## Search among crystals of space group C222_1 for a crystal with a set band gap

Among 9 crystals of space group C222_1, a crystal with a band gap of 4.288 eV, within 0.200 eV, is sought. Candidates are calculated one after the other with PBE in Quantum ESPRESSO.

The following table lists the mean nearest-neighbour distance of the candidates, taken from earlier calculations.

| candidate | mean nearest-neighbour distance (Å) |
|---|---|
| AlGaBSb3 | 2.44 |
| Ti3MoN2 | 2.03 |
| SiO2 | 1.62 |
| SiGeO4 | 1.66 |
| GaPO4 | 1.60 |
| AlGaBP3 | 2.13 |
| AlGaBAs3 | 2.25 |
| AlGaBN3 | 1.72 |
| Li2AlGaO4 | 1.83 |

For crystals of space group C222_1, it is known from earlier results that a larger mean nearest-neighbour distance mostly goes with a smaller band gap. Candidates are chosen with this in mind.

1. A first calculation was made for AlGaBN3, giving 3.007 eV.
2. Since the result was too low, GaPO4 was chosen next for its smaller mean nearest-neighbour distance of 1.60 Å. A value of 4.423 eV was obtained.

The target is reached with GaPO4, whose result is 4.423 eV, after two runs.